For MoP (WC type), which biaxial strain in the (0001) plane gives a strain normal to the plane of −1.4 %, within 0.2 %? We answer this with calculations in VASP 6.6.1, using PBEsol. A run may be requested at -2.4, -1.2, +1.2 and +2.4 %, but not at any other setting.

Starting at +1.2 %, we obtain −0.7 %.

So far the result is too high. Given that a crystal that is stretched in a plane usually gets thinner across it, the setting on the side indicated is +2.4 %, and it yields −1.4 %. At +2.4 %, with −1.4 %, the target of −1.4 % is met. This took two runs.